This memo covers a search through 11 crystals of space group P4/mmm for a linear thermal expansion coefficient at 300 K of 22.37 ×10⁻⁶/K, with a tolerance of 0.70 ×10⁻⁶/K. I run PET-OMAD-S calculations in UPET on one candidate at a time.

From earlier calculations I already have the shear modulus of every candidate. They are listed here.

```
candidate,shear modulus (GPa)
ZrTiN2,145.3
AlCuPt2,84.9
MnFe,154.7
NbWSi4,135.5
Al2RhIr,107.3
AlPt5P,78.0
Zr2CN,152.6
K4SeS,9.6
LaYSe2,22.8
NiRu,126.7
HfTaCN,152.4
```

Earlier results for crystals of space group P4/mmm show that those with a higher shear modulus mostly have a smaller linear thermal expansion coefficient at 300 K. This relation guides the choice among the candidates.

The first calculation, for HfTaCN, gives a linear thermal expansion coefficient at 300 K of 6.17 ×10⁻⁶/K. The value lies below the target, which points to a lower shear modulus. The next candidate is LaYSe2, with 22.8 GPa, and it yields 15.56 ×10⁻⁶/K. Since the result is below the target, I picked a crystal with a lower shear modulus: K4SeS, at 9.6 GPa. It gives 27.38 ×10⁻⁶/K. Result: no match. Based on the results so far and the search rule, the crystal I am looking for should have a shear modulus between 9.6 GPa and 22.8 GPa, but none of the untried candidates falls in that range. The closest was K4SeS, at 27.38 ×10⁻⁶/K. Total effort: three runs.